# The biaxial strain in the (001) plane at which YSc2Al2N5 (C2/m) reaches a desired in-plane stress

To find where the in-plane stress of YSc2Al2N5 (C2/m) comes to -2.109 GPa, within 0.400 GPa, we vary the biaxial strain in the (001) plane and calculate each setting with PET-OMat-S in UPET. Each candidate setting must come from this list: -1, -0.5, +0.5 and +1 %.

A first calculation at +0.5 % yields 2.140 GPa.

So far the result is too high, and physics points the way: more stretching needs more tensile stress. The search therefore tries -0.5 % and obtains -2.275 GPa. At -0.5 %, the result of -2.275 GPa lies within the tolerance, and the search ends after two runs.